My aim is a crystal among 13 films with (100) faces with an ionisation energy of 6.532 eV, give or take 0.200 eV. I run r2SCAN+rVV10 calculations in the unnamed code for one candidate after another. Earlier calculations already provide the band gap of each candidate. I list these values here.

| candidate | crystal structure | film | band gap (eV) |
|---|---|---|---|
| Ca2PtO4(100) | Pbam | 8.6 Å | 0.50 |
| BiVO4(100) | P4/nbm | 11.2 Å | 2.00 |
| Cu2GeTeS2(100) | Imm2 | 7.8 Å | 0.45 |
| AlCu2BS4(100) | I-4 | 10.1 Å | 1.04 |
| Na3LiAgBr2Cl3(100) | Imm2 | 7.9 Å | 2.87 |
| Ca4As2O(100) | I4/mmm | 4.5 Å | 1.23 |
| ThHfSi2O8(100) | I-4m2 | 10.3 Å | 4.70 |
| HfTiO4(100) | C2/m | 15.4 Å | 2.62 |
| Al4GaP5(100) | Imm2 | 7.8 Å | 1.72 |
| Ga3As2P(100) | I-4m2 | 4.0 Å | 1.85 |
| ZrTiO4(100) | Pmma | 7.8 Å | 2.82 |
| Sr3SiO(100) | Pnma | 3.5 Å | 0.22 |
| Mg2AlAgS4(100) | I-42m | 8.5 Å | 1.94 |

For films with (100) faces, the ionisation energy is mostly higher where the band gap is larger, according to earlier results. This guided my choice.

First I calculated BiVO4(100), and the ionisation energy is 7.317 eV.

Above target, so the next candidate is AlCu2BS4(100), with a smaller band gap of 1.04 eV. It gives 5.793 eV.

Drawing a straight line through the two latest results suggests a band gap of roughly 1.51 eV. The closest remaining crystal is Al4GaP5(100), at 1.72 eV, which yields 5.949 eV.

The value is below the target. I therefore chose Mg2AlAgS4(100), with its larger band gap of 1.94 eV, and got 6.499 eV.

This crystal meets the target of 6.532 eV, and I stopped the search here.